The question is which pressure brings the band gap of Ca2ZrTiO6 (P4/mmm) to 2.406 eV, within 0.004 eV. Each run uses PBEsol in VASP 6.6.1. Runs can be made at 0, 2, 4 and 8 GPa and at no other settings.

At 0 GPa, the result is 2.383 eV.

The first run used the extreme setting and gave a value that is too low, so only settings on one side remain. The next is 2 GPa, which gives 2.405 eV. That meets the target of 2.406 eV within tolerance. The search stops here, after two runs.